# Target volume per atom of Sn (diamond): search over share of Sn replaced by C

For Sn (diamond), the share of Sn replaced by C is to be found at which the volume per atom equals 29.581 Å³ to within 1.000 Å³. The question is answered by calculations with PBEsol, using the unnamed code. No settings other than 0, 12.5, 50, 87.5 and 100 % were considered in the calculations.

A first run is made at 100 %. It gives 5.611 Å³.
A value that was too low was obtained in the first run, which used one of the two extreme settings. The remaining candidates all lay on one side, and 50 % was taken next. The result was 15.947 Å³.
The direction of the last step was correct, but the step was too small. A run at 12.5 %, further in the same direction, gives 29.307 Å³.
The deviation from the target is within the tolerance. The search was therefore closed.